**A target band gap among crystals that contain lead**

Among 14 crystals that contain lead, we search for one with a band gap of 2.298 eV within 0.200 eV, calculating each candidate separately with HSE06 in VASP. The calculations used crystal structures that had been relaxed beforehand with r2SCAN.

The following table gives the known mean atomic mass of each candidate.

```
candidate      structure  mean atomic mass (u)
Si2GePbO8           P3m1                  38.7
SnPb2Se3           P-3m1                 128.3
SrTi2PbO6           Pmm2                  48.7
Zn2GePb2O8          C2/m                  57.4
Pb5Te4Se          I4/mmm                 162.5
ZrTi2Pb3O9        P4/mmm                  63.5
Sn2Pb3Se3S2           Cm                 116.0
Ba3PbO             Pm-3m                 127.0
Pb4TeSO10             Cm                  71.8
Rb2PbSeSO6          R-3m                  53.2
Zn4PbSe2S3          I4mm                  72.3
ZnPbSe2           P4/mmm                 107.6
Ba2Zr4SnPbO12       Amm2                  57.9
SiPbO3              Amm2                  56.7
```

Among crystals that contain lead, a higher mean atomic mass has mostly come with a smaller band gap in earlier results. The search used this to decide which candidate to try.

Rb2PbSeSO6 is calculated first, with a result of 4.529 eV. The value lies above the target. The next candidate, ZnPbSe2, has a higher mean atomic mass of 107.6 u and gives 0.000 eV. The last two results give a linear estimate of about 80.0 u for the mean atomic mass. Among the candidates left, Zn4PbSe2S3 is closest with 72.3 u, and its result is 0.000 eV. Too low, so a crystal with a lower mean atomic mass is tried: SiPbO3, at 56.7 u, which gives 2.286 eV. The search stopped here, since this crystal gives the required value within the tolerance.